# Screening crystals of two elements for a chosen value of maximum zone-centre phonon frequency without LO shift

Using r2SCAN in the unnamed code, we calculate the maximum zone-centre phonon frequency without LO shift of 12 crystals of two elements one at a time until one reaches 164.48 cm⁻¹, within 20.00 cm⁻¹. Each candidate has already had its volume per atom calculated, and these earlier results are summarised below.

```json
[
  {"candidate": "Ga3Ag2 (P-3m1)", "volume per atom (Å³)": 18.682},
  {"candidate": "In2O3 (R-3c)", "volume per atom (Å³)": 12.751},
  {"candidate": "TaC (P6_3/mmc)", "volume per atom (Å³)": 13.029},
  {"candidate": "IrSb3 (Im-3)", "volume per atom (Å³)": 25.357},
  {"candidate": "GdCd (CsCl type)", "volume per atom (Å³)": 26.550},
  {"candidate": "ReGe2 (I4/mmm)", "volume per atom (Å³)": 14.828},
  {"candidate": "BaGa2 (P6/mmm)", "volume per atom (Å³)": 28.849},
  {"candidate": "TiCu (P3m1)", "volume per atom (Å³)": 14.662},
  {"candidate": "HfZn3 (Fm-3m)", "volume per atom (Å³)": 15.706},
  {"candidate": "Al3Mo (Cu3Au type)", "volume per atom (Å³)": 15.094},
  {"candidate": "TiSi (NiAs type)", "volume per atom (Å³)": 14.840},
  {"candidate": "W2Mo (I4/mmm)", "volume per atom (Å³)": 15.812}
]
```

Earlier results for crystals of two elements show that those with a larger volume per atom mostly have a lower maximum zone-centre phonon frequency without LO shift, and we use this to guide the choice of the next candidate.

For the first candidate, Al3Mo, the calculation gives 355.03 cm⁻¹. The result is too high, so we pick Ga3Ag2, which has a larger volume per atom of 18.682 Å³. Its calculation gives 163.40 cm⁻¹. This crystal satisfies the target of 164.48 cm⁻¹, which ends the search.